Setting the density of Al2CdS4 (I-4) by biaxial strain in the (110) plane

Which biaxial strain in the (110) plane gives Al2CdS4 (I-4) a density of 3.12 g/cm³? A deviation of up to 0.01 g/cm³ is accepted. The density is calculated with PET-MAD-S 1.6 in UPET. The choice of setting is limited to -1.2, 0, +1.2 and +2.4 %.

The first run, at +2.4 %, gives 2.98 g/cm³. The value so far is too low. Since stretching a crystal usually lowers its density, the next setting is +1.2 %. It gives 3.03 g/cm³. A straight line through the last two runs reaches the target near −1.0 %. The nearest available setting is −1.2 %, which gives 3.12 g/cm³. The target is 3.12 g/cm³, and this result lies within the tolerance. We stop here.

All runs described above appear below, in order.

```
strain (%)	density (g/cm³)
2.4	2.98
1.2	3.03
-1.2	3.12
```